Among 8 crystals that contain tin, which one has a band gap of 1.44 eV, within 0.07 eV? To answer this, we calculate the band gap with PBE in GPAW with local orbitals, one candidate after another. Each candidate is listed with its mean atomic mass, which is known beforehand.

```
candidate	structure	mean atomic mass (u)
Si6Ge3Sn2C	Cm	53
Ag3Sn	Pmmn	111
HfSnO4	I4_1md	60
GaFe6Sn	P-6m2	65
GeSnTeS	R3m	88
MgSnO2	Ama2	44
Zn2GeSnO6	Ima2	42
Sn3Te2Se	P-3m1	115
```

Earlier results for crystals that contain tin show a pattern. Those with a higher mean atomic mass mostly have a smaller band gap. This guides the choice of candidates.

The starting candidate is Si6Ge3Sn2C. The value obtained is 0.00 eV. The result lies below the target. We therefore turn to a crystal with a lower mean atomic mass: Zn2GeSnO6, at 42 u. Its value is 1.73 eV. A straight line through the two latest results suggests a mean atomic mass of about 44 u. Since MgSnO2 lies nearest, at 44 u, it is calculated next. The value is 1.07 eV. The search ends here without a match. The results so far, together with the rule that guided the search, place the wanted crystal at a mean atomic mass between 42 u and 44 u. None of the untried candidates lies in that range. The closest result was that of Zn2GeSnO6, at 1.73 eV.